## Biaxial strain in the (11-20) plane needed to reach a target in-plane stress for Fe3N (P6_322)

At which biaxial strain in the (11-20) plane does the in-plane stress of Fe3N (P6_322) reach 2.5 GPa, within 0.6 GPa? Calculations with MACE-MPA-0 in MACE 0.3.16 answer this. Sampling is restricted to -2, -1, +1 and +2 %, with nothing in between.

A first calculation at -1 % returns -3.0 GPa. Next is +1 %, chosen because more stretching needs more tensile stress and the value so far is too low. It gives 2.8 GPa. Target reached: +1 % gives 2.8 GPa, close enough to 2.5 GPa, after two runs in all.